Biaxial strain in the (001) plane required for a given volume per atom in MgSc4ZnSe8 (F-43m)

Calculations (MACE-MPA-0, MACE) are used to find at which biaxial strain in the (001) plane the volume per atom of MgSc4ZnSe8 (F-43m) equals 25.073 Å³, to within 0.020 Å³. No settings other than -0.5, 0, +0.5 and +1 % can be run.

Starting at 0 %, a value of 24.939 Å³ is found. Because stretching a crystal usually gives it more volume, and the value obtained so far is too low, the search was moved to +1 %. This run gave 25.111 Å³. The target lies between the results at 0 % and +1 %, so +0.5 % is taken next. It gives 25.026 Å³. The results for the neighbouring settings +0.5 % and +1 % enclose the target of 25.073 Å³, but neither lies within the tolerance, so no suitable setting was found. The nearer of the two is +1 %, which gave 25.111 Å³. Interpolating linearly, the target is reached at about +0.78 %.